**Tuning the biaxial strain in the (0001) plane to reach a chosen phonon-limited electron mobility at 300 K in GaBP2 (R3m)**

Which biaxial strain in the (0001) plane brings the phonon-limited electron mobility at 300 K of GaBP2 (R3m) to 328 cm²/(V s)? We accept anything within 10 cm²/(V s). To find out, we run PBE+D3(BJ) in Quantum ESPRESSO 7.5. The mobility also draws on other calculations: HSE06 bands from VASP, and GGA electron–phonon couplings from Quantum ESPRESSO. Nothing between the listed points is computed. The available settings are 0, +1, +2 and +3 %.

The first run is at 0 %. It gives 478 cm²/(V s). With the extreme setting yielding an excessive value in the first run, the remaining candidates all lie on a single side. The subsequent calculation at +2 % returns 330 cm²/(V s). This is close enough to 328 cm²/(V s). We are done, after two runs.